Which of these 12 films with (010) faces that contain sulfur reaches an electron affinity of 4.324 eV, to within 0.050 eV? Candidates were calculated one by one, PBE in Quantum ESPRESSO 7.5.

The table lists the band gap for each candidate, from previous calculations.

| candidate | crystal structure | film | band gap (eV) |
|---|---|---|---|
| Sn2Pb3S5(010) | C2/m | 8.4 Å | 1.15 |
| Zn5Te2SeS2(010) | Imm2 | 8.2 Å | 1.42 |
| Ag2GeS3(010) | Cmc2_1 | 10.6 Å | 0.95 |
| BiSbTe2S(010) | C2/m | 4.2 Å | 1.38 |
| Pb3TeSeS(010) | Imm2 | 9.5 Å | 0.84 |
| GaCuSeS(010) | Cc | 3.9 Å | 1.96 |
| Si4SO7(010) | – | 9 Å, S at the surface | 1.05 |
| Sb2Te2S(010) | C2/m | 8.3 Å | 1.04 |
| GaInS3(010) | Cm | 3.8 Å | 2.26 |
| Zn4TeSeS2(010) | Cm | 6.1 Å | 2.06 |
| BiSb3Te4S2(010) | Cm | 6.3 Å | 0.21 |
| Na2Bi2TeS3(010) | Cm | 4.2 Å | 2.06 |

Earlier results for films with (010) faces that contain sulfur show that those with a larger band gap mostly have a smaller electron affinity. That guides the choice here.

The first run, for Zn4TeSeS2(010), gives 3.636 eV.

Below target, so the next candidate has a smaller band gap: BiSbTe2S(010) at 1.38 eV. It gives 3.688 eV.

The result is too low. Pb3TeSeS(010), whose band gap is 0.84 eV and so smaller, gives 3.741 eV.

Too low. Moving to a smaller band gap, I ran BiSb3Te4S2(010) (band gap 0.21 eV) and got 4.525 eV.

Nothing found. Going by the data collected and the rule the search follows, the window for band gap is 0.21 eV to 0.84 eV, and no remaining candidate sits inside it. The nearest value came from BiSb3Te4S2(010): 4.525 eV.